### Finding the strain along [001] under uniaxial stress at which PbGeO3 (cubic perovskite) has a desired uniaxial stress

Using VASP 6.6.1 with SCAN, we searched for the strain along [001] under uniaxial stress that brought the uniaxial stress of PbGeO3 (cubic perovskite) to -5.12 GPa, within a tolerance of 0.50 GPa. Only the settings -2, -1, +1 and +2 % were available for the calculations.

The starting point was +1 %, with a result of 2.30 GPa. It is known that more stretching needs more tensile stress. As the current value was too high, -2 % was tried next and yielded -5.27 GPa.

The result was accordingly accepted as matching the target of -5.12 GPa, and the search was stopped. From interpolation between the runs, the exact target of -5.12 GPa was estimated at about -1.94 %.